Calculations with PBEsol in VASP 6.6.1 were used to find the pressure at which CaCd2P2 (P-3m1) has a lattice parameter a of 4.2236 Å, within 0.0050 Å. No setting other than 0, 1.5, 3 and 6 GPa is accessible to the calculations.

We started at 6 GPa and obtained 4.1598 Å. So far the result is too low. It is known that pressure usually shortens the lattice parameters. The search therefore moves to 3 GPa. There the value is 4.2014 Å. From the last two runs, a linear estimate puts the target at about 1.4 GPa. The run at the nearest setting, 1.5 GPa, yielded 4.2256 Å. This lies within the tolerance of the target value. No further runs are needed.